### The minimum optical phonon frequency of crystals that contain carbon and the search for a target value

Goal: a minimum optical phonon frequency of 530.1 cm⁻¹ ± 20.0 cm⁻¹ among 10 crystals that contain carbon. Candidates are calculated one by one (PBEsol, Quantum ESPRESSO 7.5).

The table lists the volume per atom of every candidate, as known from earlier calculations.

```
candidate	structure	volume per atom (Å³)
RbSrCO3F	P-6m2	16.3
Li2P2C	I4/mmm	23.5
TiSi2C3	I-4m2	11.2
TiTaCN	P4/mmm	10.2
HfSi2C3	Cmc2_1	11.8
HfSiC2	P-4m2	12.9
TiTaNbC3	I4mm	10.6
VC	WC type	9.0
LiAlC	half-Heusler	9.7
MgC2	I4/mmm	12.0
```

Earlier results for crystals that contain carbon show that those with a larger volume per atom mostly have a lower minimum optical phonon frequency. This guides the choice.

For RbSrCO3F, tried first, the minimum optical phonon frequency comes out at 85.3 cm⁻¹. Below the target, so a smaller volume per atom is needed: VC, at 9.0 Å³, gives 518.8 cm⁻¹. The result meets 530.1 cm⁻¹ within the tolerance, and this crystal is the one looked for.